The question was at which share of Bi replaced by As AlGaBiSb (R3m) would have a density of 4.68 g/cm³, to within 0.05 g/cm³. Calculations with PET-MAD-S 1.6 in UPET were used to answer it. The only settings at which runs could be carried out were 0, 33.3, 66.7 and 100 %.

A first run was made at 66.7 %. It gave 5.14 g/cm³. The value was above the target. Since one run could not show the direction, a second run was made at 33.3 %, which gave 5.49 g/cm³.

The last step had gone the wrong way, so the next run was made at 100 %, on the other side. It gave 4.71 g/cm³. This met the target of 4.68 g/cm³ within the tolerance, so the search was complete.